Target: a minimum direct gap of 0.999 eV ± 0.080 eV, sought among 12 crystals that contain selenium. Each candidate is a separate rev-vdW-DF2 calculation in Quantum ESPRESSO. Values of volume per atom from earlier calculations are listed for every candidate below.

```
candidate,structure,volume per atom (Å³)
Al2SeS,R3m,23.507
Ge3PbSe3S,Pm,24.162
Pb3Te2Se,P-3m1,32.825
ZrSeS,P-3m1,23.876
WMoSe2S2,P3m1,19.287
ZrSeS2,Pm,22.168
BeSe,wurtzite,17.230
Ca2Bi2Se5,P-3m1,27.778
Y2Se3,Pnma,24.240
Ga3In5Se8,P3m1,27.955
WMoSe4,Pmmn,20.595
GaIn3Se2S2,Pm,26.930
```

Earlier results for crystals that contain selenium show that those with a larger volume per atom mostly have a smaller minimum direct gap, and this guided the choice of candidates. First candidate: Y2Se3, 0.363 eV. Too low. Moving to a smaller volume per atom, the search takes ZrSeS2, at 22.168 Å³, which returns 0.852 eV. On a linear estimate the target corresponds to a volume per atom of about 21.545 Å³. Among those left, WMoSe4 lies closest with 20.595 Å³. Its result is 1.132 eV. The search was closed at this point. Its rule, together with the values found so far, narrows the volume per atom of the crystal sought to between 20.595 Å³ and 22.168 Å³. None of the candidates still untried lies within that range, and the closest result remains WMoSe4's, at 1.132 eV.